**Selection of crystals of space group Cm that contain carbon by density**

The task is to identify which of 12 crystals of space group Cm that contain carbon has a density of 10.5 g/cm³, within 0.4 g/cm³. The density is calculated for one candidate at a time with PBEsol in GPAW. Each candidate is listed below together with its known mean atomic mass.

| candidate | mean atomic mass (u) |
|---|---|
| GeC7 | 19.59 |
| Si4SnC | 40.51 |
| SiPb2C | 113.62 |
| Ge9C | 66.57 |
| W4MoC5 | 89.14 |
| Ge11C | 67.58 |
| Si6Ge5C | 45.31 |
| Si2GeC3 | 27.47 |
| Si4GeSn2PbC4 | 56.47 |
| Ta4NbMoC6 | 82.06 |
| Si3C2 | 21.66 |
| TiTa2NbC4 | 68.84 |

For crystals of space group Cm that contain carbon, earlier results indicate that the density is mostly higher where the mean atomic mass is higher. This trend is used to select the next candidate.

The first candidate is Ta4NbMoC6, whose density comes out as 12.6 g/cm³.

With the result too high, a candidate with a lower mean atomic mass is selected, namely Ge11C at 67.58 u. It yields 5.4 g/cm³.

A linear estimate from the last two results places the target near a mean atomic mass of 77.84 u. The closest remaining candidate is TiTa2NbC4, at 68.84 u. Its result is 10.6 g/cm³.

This is the crystal that was sought, and the search ends.